Searching crystals of space group R-3m for a target density

The question is which of 11 crystals of space group R-3m comes within 0.09 g/cm³ of a density of 5.39 g/cm³. Calculations with r2SCAN+D3(BJ) in VASP 6.6.1 check one candidate at a time. The mean atomic mass of every candidate is already known:

```
candidate  mean atomic mass (u)
Sb4Se3                    103.4
Nb2CS2                     52.4
In2S3                      65.2
Sb2S3                      67.9
SnP                        74.8
Bi2Te2S                   141.0
CdCl2                      61.1
ZrS2                       51.8
As                         74.9
GaTe                       98.7
K2BrCl                     48.4
```

For crystals of space group R-3m, earlier results link a higher mean atomic mass to a higher density in most cases. The search uses this to pick candidates. The search begins with SnP, whose density is 4.65 g/cm³. The result stays under the target. The next candidate, GaTe, has a higher mean atomic mass (98.7 u) and gives 5.39 g/cm³. This is the crystal sought. The search takes two runs in all.